Which of 9 crystals that contain niobium has a bulk modulus of 171 GPa, within 4 GPa? We calculated the bulk modulus with PET-MAD-S 1.6 in UPET, one candidate at a time.

The following table gives the formation energy of the candidates, taken from earlier calculations.

```
candidate	structure	formation energy (eV/atom)
Nb2WCN2	C2	-0.8290
ZrHfNbN3	Imm2	-1.6898
TaNb2CN2	P3m1	-1.0766
TaNb3C4	Cmmm	-0.7058
TiNb2C3	P-3m1	-0.8302
Nb4CN2	I4/mmm	-0.9898
Ti2TaNbSi4	Pmm2	-0.4097
NbAlPtRu	P4mm	-0.6955
ZrHf3Nb4N8	P-6m2	-1.6524
```

Earlier results for crystals that contain niobium show that those with a higher formation energy mostly have a lower bulk modulus. This trend was used to guide the choice among the candidates. The search started with TaNb3C4, whose bulk modulus comes out as 220 GPa. As the result exceeds the target, we turned to a crystal with a higher formation energy, namely Ti2TaNbSi4 (-0.4097 eV/atom), which yields 146 GPa. A straight line through the two most recent results meets the target at a formation energy near -0.5097 eV/atom. The nearest remaining candidate, NbAlPtRu with -0.6955 eV/atom, gives 200 GPa. The search concluded without a match. On the basis of the results obtained and the rule that guided the selection, the desired crystal should have a formation energy between -0.6955 eV/atom and -0.4097 eV/atom, but none of the untried candidates falls within this interval. The closest result was that of Ti2TaNbSi4, at 146 GPa.